Which of 10 crystals of space group I4/m has a bulk modulus of 53 GPa, within 7 GPa? The bulk modulus is calculated for one candidate at a time. The calculations use MACE-MPA-0 in MACE 0.3.16. We start from known values. Earlier calculations give the volume per atom of all candidates, listed here.

```
candidate,volume per atom (Å³)
Ba4CaO5,20.31
Sc4GaN5,11.12
NiIr4Si10,15.22
Sr5TeSe4,32.54
Ag4Mo,17.46
Sc4AlN5,10.90
Pd4Mo,15.29
ZrTi4N5,10.19
Sr2TiMoS6,21.57
Hf4CrN5,11.19
```

Earlier results cover crystals of space group I4/m. In them, the bulk modulus is mostly lower where the volume per atom is larger. This helps decide which candidate to try.

The first calculation is for Pd4Mo. It gives a bulk modulus of 193 GPa. The value is too high. The next crystal, Sr5TeSe4, has a larger volume per atom: 32.54 Å³. It gives 39 GPa. Too low. The next candidate needs a smaller volume per atom. That is Sr2TiMoS6, at 21.57 Å³. Its result is 72 GPa. Consider where the search now stands. Judging by the results and the search rule, the wanted volume per atom lies between 21.57 Å³ and 32.54 Å³. Every candidate still untried falls outside this interval. The best result so far is that of Sr5TeSe4. It reached 39 GPa. The search therefore closes without a match.